From 10 crystals of space group Fm-3m, a crystal with a band gap of 7.060 eV, within 0.300 eV, is to be found. Candidates are calculated singly with PBE in ABINIT 10.8.3. From previous calculations, the mean nearest-neighbour distance is available for each candidate. These values are given below.

| candidate | mean nearest-neighbour distance (Å) |
|---|---|
| Ti3Nb | 2.8306 |
| ZrTiPb2O6 | 2.1681 |
| Rb2SiF6 | 2.0203 |
| Cs2SnBr6 | 2.9523 |
| Ca6TiO8 | 2.2086 |
| YF3 | 2.4190 |
| Sr2HfTiO6 | 2.1547 |
| K2SiF6 | 1.9881 |
| TaV3 | 2.6752 |
| Sr2GaSbO6 | 2.1561 |

For crystals of space group Fm-3m, earlier calculations indicate that the band gap is mostly smaller where the mean nearest-neighbour distance is larger. Candidates are selected with this in mind.

The search starts with TaV3, for which 0.000 eV is obtained.

Too low. A smaller mean nearest-neighbour distance is chosen next, that of Rb2SiF6 (2.0203 Å), which yields 6.995 eV.

This crystal is therefore the one that was sought, and the search ends.